We look for a crystal among 10 crystals of space group P-6m2 with a maximum zone-centre phonon frequency without LO shift of 234 cm⁻¹, to within 30 cm⁻¹. Each run covers one candidate, with PBE in VASP.

Earlier calculations have already provided the bulk modulus of every candidate:

| candidate | bulk modulus (GPa) |
|---|---|
| ScGaIn2O6 | 158.21 |
| CaZnO2 | 100.88 |
| Ca2SeS | 40.62 |
| Ga2InCuO4 | 137.29 |
| Tl3I2Br | 14.27 |
| AlGaIn2Se6 | 56.79 |
| Al2InCuO4 | 154.32 |
| GaIr2Sb | 164.73 |
| Cs3Br2Cl | 10.69 |
| ScAlBi2O6 | 143.75 |

The choice is guided by earlier results for crystals of space group P-6m2: there, a higher bulk modulus mostly means a higher maximum zone-centre phonon frequency without LO shift.

The first calculation, for Al2InCuO4, gives 762 cm⁻¹. This is too high, so next is a crystal with a lower bulk modulus: Ca2SeS, with 40.62 GPa. It gives 220 cm⁻¹. This crystal fits the target within tolerance, so the search stops here.